**Solving for the pressure at which Ti3GeC2 (P6_3/mmc) reaches a target volume per atom**

Task: find the pressure that brings the volume per atom of Ti3GeC2 (P6_3/mmc) to 11.91 Å³. The result may deviate by 0.01 Å³. We compute with PBEsol in the unnamed plane-wave code. The search is limited to the settings 0, 1.5, 3 and 4.5 GPa.

At 0 GPa, the first run yields 12.00 Å³. The value so far is too high. We know that pressure lowers the volume per atom. The next setting is therefore 3 GPa. It gives 11.82 Å³. From the last two runs, a straight line gives about 1.5 GPa. We take 1.5 GPa, the nearest setting. It returns 11.91 Å³. This is close enough. The search is complete after three runs.

Each run described above appears once in the next table. The rows follow the order of the calculations.

```
pressure (GPa)	volume per atom (Å³)
0	12.00
3	11.82
1.5	11.91
```